Finding a crystal with a given density among crystals of three elements

The aim is to find which of 11 crystals of three elements has a density of 3.3 g/cm³, within 0.2 g/cm³. The density is calculated with PBEsol in VASP 6.6.1, one candidate at a time.

Each candidate's mean atomic mass, which is already available, is given in the table below.

```json
[
  {"candidate": "CaMo2As2 (I4/mmm)", "mean atomic mass (u)": 76.4},
  {"candidate": "CaIn2Si2 (P4mm)", "mean atomic mass (u)": 65.2},
  {"candidate": "CeAg2Ge2 (I4/mmm)", "mean atomic mass (u)": 100.2},
  {"candidate": "TaNb3N4 (Pmmm)", "mean atomic mass (u)": 64.5},
  {"candidate": "SiCO4 (P2_1)", "mean atomic mass (u)": 17.3},
  {"candidate": "ScAlN2 (R3m)", "mean atomic mass (u)": 25.0},
  {"candidate": "La4B2O5 (C2/m)", "mean atomic mass (u)": 59.8},
  {"candidate": "RuSi3O8 (Immm)", "mean atomic mass (u)": 26.1},
  {"candidate": "SrMgSe2 (P4/mmm)", "mean atomic mass (u)": 67.5},
  {"candidate": "Li3GdAg4 (Im-3m)", "mean atomic mass (u)": 76.2},
  {"candidate": "Li4BiH4 (I4/m)", "mean atomic mass (u)": 26.8}
]
```

Previous work on crystals of three elements indicates that a higher mean atomic mass usually accompanies a higher density. This relation helps decide which candidate to try next.

We begin with CaMo2As2, for which the calculation gives 6.5 g/cm³. As the result exceeds the target, we turn to a crystal with a lower mean atomic mass, namely Li4BiH4 (26.8 u), which yields 4.2 g/cm³. Since the last result is too high, ScAlN2 is chosen next for its lower mean atomic mass of 25.0 u. The calculation gives 3.4 g/cm³. This crystal meets the requirement, and the search is complete after three runs.